The question is which of 8 films that contain phosphorus has an electron affinity of 4.13 eV, within 0.04 eV. The electron affinity is calculated with LAK in VASP, one candidate at a time. Geometries were taken from a PBEsol relaxation done beforehand. Previously calculated values of the band gap are shown below. Each row is one candidate.

| candidate | crystal structure | film | band gap (eV) |
|---|---|---|---|
| GaIn4As2P3(11-20) | R3m | 6.2 Å | 0.885 |
| Al2SbP(11-20) | P3m1 | 12.3 Å | 1.257 |
| AlP(10-10) | wurtzite | 6.7 Å | 2.398 |
| BP(110) | zinc blende | 9.6 Å | 0.959 |
| Na2PS3(110) | C2/m | 16.7 Å | 3.483 |
| AlIn2Sb2P(010) | Imm2 | 11.0 Å | 0.642 |
| Al2GaInP4(010) | Cm | 3.9 Å | 2.509 |
| Ga2InSb2P(010) | Imm2 | 8.6 Å | 0.454 |

For films that contain phosphorus, earlier data link band gap and electron affinity in opposite directions. A larger band gap mostly comes with a smaller electron affinity. The search follows this link.

Candidate one is AlP(10-10). Its calculated electron affinity is 3.74 eV. The value is too low. The next crystal, Al2SbP(11-20), has a smaller band gap of 1.257 eV. The result is 3.70 eV. This goes against the rule of thumb. Al2SbP(11-20) moved the result away from the target. Factors other than the band gap play a part. Since the result was too low, I moved to a crystal with a smaller band gap, AlIn2Sb2P(010) (0.642 eV), and got 4.01 eV. This lies below the target. Next is Ga2InSb2P(010), whose band gap is smaller, at 0.454 eV. Its result is 4.11 eV. The target is met by Ga2InSb2P(010), with 4.11 eV, after four runs.